Which of 9 films with (110) faces that contain palladium has a density of states near the Fermi level of 2.4 states/eV per atom, within 0.1 states/eV per atom? The density of states near the Fermi level is calculated with PBE in GPAW 26.7.0, one candidate at a time.

The mean nearest-neighbour distance of the candidates, taken from earlier calculations, is listed below.

| candidate | crystal structure | film | mean nearest-neighbour distance (Å) |
|---|---|---|---|
| PdIr(110) | P4/mmm | 9.7 Å | 2.68 |
| MnZnPd2(110) | Pmmm | 4.5 Å | 2.62 |
| ScZnAlPd(110) | F-43m | 4.5 Å | 2.63 |
| Ti2Pd(110) | I4/mmm | 8.8 Å | 2.69 |
| LiGa2Pd(110) | Heusler | 4.4 Å | 2.67 |
| LiAgPdGe(110) | – | 9 Å, Pd at the surface | 2.62 |
| Pd(110) | fcc | 12.5 Å | 2.74 |
| MnAlNiPd(110) | P4mm | 4.2 Å | 2.47 |
| NiPdSiGe(110) | Pmm2 | 4.7 Å | 2.37 |

In earlier results for films with (110) faces that contain palladium, mean nearest-neighbour distance and density of states near the Fermi level mostly rise together, a larger mean nearest-neighbour distance coming with a higher density of states near the Fermi level. The next candidate is chosen accordingly.

For ScZnAlPd(110), the first candidate, the density of states near the Fermi level is 0.6 states/eV per atom.

That is too low, so a crystal with a larger mean nearest-neighbour distance comes next: Ti2Pd(110), with 2.69 Å. It gives 1.4 states/eV per atom.

The value is too low, so Pd(110) is tried next for its larger mean nearest-neighbour distance of 2.74 Å. It gives 2.3 states/eV per atom.

This crystal is the one looked for, found after three runs.